**The transverse speed of sound across crystals that contain palladium and how to hit a target**

Which of 11 crystals that contain palladium has a transverse speed of sound of 2.25 km/s, within 0.03 km/s? We calculate the transverse speed of sound for one candidate at a time with EAM in LAMMPS 22 Jul 2025. For reference, the following table lists the volume per atom of each candidate, taken from earlier calculations.

```
candidate            volume per atom (Å³)
Co2PdPt (Cmmm)                       13.0
Fe2CoNi4Pd (Pmma)                    11.7
CoNiPd2Pt2 (P2_1/m)                  13.5
Fe2CoNi4Pd (Pmmm)                    11.7
CoNiPd2 (Pmm2)                       13.2
Co5Pd2 (C2/m)                        12.4
Pd2Pt7 (P-31m)                       14.9
Fe3Pd4Pt (I4/mmm)                    13.6
AuPd3 (Cmmm)                         15.3
CoNiPdPt (Pm)                        12.9
Fe3PdPt3 (R3)                        13.1
```

Earlier work on crystals that contain palladium suggests a helpful rule for them: where the volume per atom is larger, the transverse speed of sound is mostly lower. This guides the choice.

The first candidate is Pd2Pt7, with a transverse speed of sound of 1.81 km/s.

Since the result is below the target, the next candidate should have a smaller volume per atom. We pick Co2PdPt (13.0 Å³), which gives 2.22 km/s.

This is the crystal we were looking for, so the search stops here.